The question is which of 15 point defects in crystals that contain sulfur has a change in volume per atom of 0.987 %, within 0.100 %. The change in volume per atom is calculated with r2SCAN+D3(BJ) in GPAW 26.7.0, one candidate at a time.

The distance to the site's neighbours of each candidate, known from earlier calculations, is listed below.

| candidate | crystal structure | defect | mean distance to neighbours (Å) |
|---|---|---|---|
| W2TeSe2S | P3m1 | 25% P | 2.38 |
| HfTiS4 | P-3m1 | Sc-doped, cell of 24 atoms | 2.54 |
| PtSeS | P3m1 | 16.7% Sb | 2.61 |
| BPS4 | I222 | 25% Ge, +2.4% biaxial strain in the (001) plane | 2.21 |
| W2TeSeS2 | P3m1 | Nb-doped, cell of 24 atoms | 2.59 |
| Ga2SeS | R3m | As-doped, cell of 32 atoms | 2.40 |
| TiSn2Se2S4 | P3m1 | 25% Al | 2.52 |
| Sn2SeS3 | P3m1 | 25% Bi | 3.24 |
| ZrTiSeS3 | P3m1 | I-doped, cell of 24 atoms | 2.84 |
| WS2 | P6_3/mmc | 12.5% Al | 2.40 |
| PtSnSe2S2 | P3m1 | Nb-doped, cell of 24 atoms | 2.55 |
| WMo3Se4S4 | R3m | Sb-doped, cell of 24 atoms | 2.73 |
| W2Te2SeS | P3m1 | As-doped, cell of 24 atoms | 2.55 |
| In2SeS | P-6m2 | 25% Cd | 2.54 |
| Ga4Se3S | Pm | I-doped, cell of 32 atoms | 2.78 |

Among point defects in crystals that contain sulfur, a larger distance to the site's neighbours has mostly come with a larger change in volume per atom in earlier results, which guides the selection.

1. The search starts with TiSn2Se2S4 with 25% Al, which gives -3.192 %.
2. Since the result is too low, Sn2SeS3 with 25% Bi is taken next, with its larger distance to the site's neighbours of 3.24 Å. It gives 1.063 %.

The result meets the target of 0.987 % within the tolerance, so this is the crystal sought.